Finding the pressure at which TiSnS4 (Imma) has the desired mean nearest-neighbour distance

This search concerns TiSnS4 (Imma): which pressure brings its mean nearest-neighbour distance to 2.4476 Å, within 0.0010 Å? Each run is a calculation with PBEsol in VASP. Runs can be carried out at the following settings only: 0, 1, 2, 3 and 4 GPa.

Starting at 3 GPa, the result is 2.4375 Å. As pressure usually brings the atoms closer together, and the present result is too low, the setting 2 GPa lies on the appropriate side. Its run gives 2.4427 Å. From a straight line through the last two points, about 1.1 GPa is expected to meet the target. The nearest setting is 1 GPa, and it gives 2.4483 Å. This is within the tolerance, and the search ends here.